**Choosing the biaxial strain in the (0001) plane that gives YB2 (P6/mmm) a target basal-plane product of resistivity and mean free path**

The aim is to find the biaxial strain in the (0001) plane at which the basal-plane product of resistivity and mean free path of YB2 (P6/mmm) reaches 9.9 ×10⁻¹⁶ Ω m² within 0.1 ×10⁻¹⁶ Ω m². Each run uses r2SCAN in the unnamed plane-wave code. Only the settings -3.6, -2.4, -1.2 and 0 % are available for calculation.

The search starts at -3.6 %, which gives 9.3 ×10⁻¹⁶ Ω m². A value that is too low at the end of the range leaves only one direction open. This was the case for the first run. The next run used -1.2 %. The calculation gave 10.6 ×10⁻¹⁶ Ω m². A linear estimate from the last two runs places the target near -2.5 %. The run at -2.4 %, the nearest available setting, gives 9.9 ×10⁻¹⁶ Ω m². With 9.9 ×10⁻¹⁶ Ω m², the run at -2.4 % meets the target of 9.9 ×10⁻¹⁶ Ω m². The search used three runs.